Which of 11 crystals of space group R3 has a Debye temperature of 603.3 K, within 10.0 K? We calculate the Debye temperature one candidate at a time with SevenNet-0 in SevenNet 0.13.0.

The candidates and their mean nearest-neighbour distance, as found in earlier calculations, are these:

| candidate | mean nearest-neighbour distance (Å) |
|---|---|
| Ni3SeO6 | 1.9082 |
| YAl2GaO6 | 1.9500 |
| TaMnMoP3 | 2.3914 |
| ScIn3O6 | 2.1299 |
| Y2ScBiO6 | 2.1954 |
| TaNbAg2O6 | 2.0393 |
| AlInO3 | 1.9712 |
| MgZnSiGeO6 | 1.8655 |
| ScAl3O6 | 1.8981 |
| ZrHf3WMoN6 | 2.2241 |
| ScGa3O6 | 1.9626 |

Earlier results for crystals of space group R3 show that those with a larger mean nearest-neighbour distance mostly have a lower Debye temperature. We use this to guide the choice. The first candidate is ZrHf3WMoN6, with a Debye temperature of 428.5 K. That's too low, so next is a crystal with a smaller mean nearest-neighbour distance: AlInO3, at 1.9712 Å. It gives 539.9 K. Because the result is too low, ScAl3O6 is calculated next. Its mean nearest-neighbour distance of 1.8981 Å is smaller, and it yields 820.5 K. A linear estimate based on the last two results gives a mean nearest-neighbour distance of about 1.9547 Å. The closest remaining candidate, YAl2GaO6 with 1.9500 Å, gives 608.4 K. YAl2GaO6 meets the target with 608.4 K, after four runs.